Which pressure brings the change in volume per atom of HgO (rock salt) to -8.81 % within 0.30 %? Runs with MS2 in VASP answer this. The available settings are 4, 8, 12 and 16 GPa. No other settings can be run.

Starting at 12 GPa yields -7.13 %. This is too high. One run does not show which way to go, so we try 16 GPa. It gives -8.96 %. That is close enough to -8.81 %. The search stops after two runs. An interpolation between runs puts exactly -8.81 % at about 15.67 GPa.